At which biaxial strain in the (001) plane does the volume per atom of WSiGe (I4mm) reach 14.685 Å³, within 0.030 Å³? Calculations with SevenNet-l3i5 in SevenNet answer this. Calculations are available only at the following settings: -0.75, 0, +0.75 and +1.5 %.

We start at 0 % and obtain 14.496 Å³. So far the result is too low. It is known that stretching a crystal usually gives it more volume. The search therefore continues with +1.5 % and obtains 14.855 Å³. From the last two runs, a linear estimate gives about +0.79 %. The closest available setting, +0.75 %, yields 14.674 Å³. This lies within the tolerance of the target, so the search ends after three runs.